Screening crystals that contain scandium by formation energy

Using PW91 in SIESTA 5.4.2, I calculated the formation energy for one candidate at a time, to find which of 10 crystals that contain scandium reaches -2.07 eV/atom within 0.10 eV/atom.

As a starting point, here are the mean nearest-neighbour distances of the candidates from earlier calculations.

```
candidate	structure	mean nearest-neighbour distance (Å)
ScAl3O6	Cm	1.8283
Sc5Sn3	P6_3/mcm	2.9348
KScHfSnO6	Pm	2.0858
Sc5Al2N7	I-4m2	2.0421
LiScNb2O6	P4/mmm	2.1415
ScGaAs2	R-3m	2.7357
Sc2V	P-6m2	2.8572
Sc2Al3GaN6	P3m1	2.1162
Sr2ScVO6	I4/m	2.0666
ScV2BrN2	P-6m2	2.1176
```

Among crystals that contain scandium, a larger mean nearest-neighbour distance has mostly gone together with a higher formation energy in earlier results, and this guided the search.

I began with ScV2BrN2, whose formation energy came out as -1.19 eV/atom. To bring the value down, the next crystal needed a smaller mean nearest-neighbour distance. I took ScAl3O6, with 1.8283 Å, and the result was -3.18 eV/atom. A linear estimate from the last two results gives a mean nearest-neighbour distance of about 1.9897 Å. The closest remaining candidate is Sc5Al2N7, with 2.0421 Å, which gave -1.76 eV/atom. I regret that the search ended without finding a crystal that meets the requirement. By the rule that guided it and by the results obtained, the mean nearest-neighbour distance of the wanted crystal should fall between 1.8283 Å and 2.0421 Å. No untried candidate lies in that interval. Of all the crystals computed, Sc5Al2N7 came closest, with -1.76 eV/atom.